The aim here is to find the biaxial strain in the (001) plane that gives VMn (CsCl type) a Fermi velocity of 5.936 ×10⁵ m/s, within 0.010 ×10⁵ m/s. All runs use PBEsol, in Elk. The calculations cover only the settings -3, -2, -1 and 0 %.

At 0 %, the first run gives 5.961 ×10⁵ m/s. Too high a result at the end of the range leaves only one direction open. The first run gave such a result. The next run therefore uses -1 %. It yields 5.931 ×10⁵ m/s.

This lies close enough to the target of 5.936 ×10⁵ m/s. The search stops after two runs. Interpolation between the runs puts the exact value of 5.936 ×10⁵ m/s at about -0.83 %.